This search varies the pressure for TaNb4CN4 (Amm2). The target is a mean nearest-neighbour distance of 2.221 Å, give or take 0.001 Å. The calculations use PBE in VASP 6.6.1. Runs are possible only at 0, 4, 8 and 12 GPa.

At 12 GPa, the first run yields 2.205 Å. The value so far is too low. We know that pressure usually brings the atoms closer together. This points to 8 GPa as the next setting. It gives 2.213 Å.

Drawing a straight line through the last two results gives about 4.0 GPa. The nearest setting we can use is 4 GPa. There the value is 2.222 Å. This is within the tolerance of the target, 2.221 Å. The search ends here, after three runs.